The 10 crystals of space group P3m1 considered here are calculated one at a time with r2SCAN in the unnamed plane-wave code, until one gives a minimum optical phonon frequency of 183.0 cm⁻¹ within 4.0 cm⁻¹.

For each candidate, the bulk modulus has already been calculated. The values are as follows.

```
candidate   bulk modulus (GPa)
Si7Ge5                   86.43
Al3SbAs2                 67.10
AlGa5SbP5                79.67
SnPbC2                  115.29
Zr3HfAl2C2              134.11
NbVC                    230.67
MgSnN2                  126.54
MgZnHgTe3                41.58
Be2CdHgS4                69.56
Zn3TeS2                  64.92
```

In earlier results for crystals of space group P3m1, those with a higher bulk modulus have mostly shown a higher minimum optical phonon frequency. The search makes use of this.

1. Zr3HfAl2C2 is taken first. Its minimum optical phonon frequency is 64.7 cm⁻¹.
2. With the result below the target, NbVC follows, having a bulk modulus of 230.67 GPa, which is higher. Its result is 180.6 cm⁻¹.

That result is within the tolerance, and this crystal is therefore the one sought.